**Setting the volume per atom of BaSe2 (C2/c) by adjusting the share of Se replaced by S**

The task is to find the share of Se replaced by S that brings the volume per atom of BaSe2 (C2/c) to 29.833 Å³ within 0.200 Å³. I use LDA in the unnamed code for each run. I can only carry out calculations at 0, 25, 62.5, 87.5 and 100 % and at no other setting.

The first run, at 100 %, gives 27.292 Å³. I began with the setting at the end of the range. The value there is too low, so the remaining candidates all lie on one side, and I continue with 62.5 %, which gives 28.622 Å³.

From the last two points, a straight line gives roughly 28 %. The closest setting I can use is 25 %, and it gives 29.885 Å³. The result lies within the tolerance, and I end the search.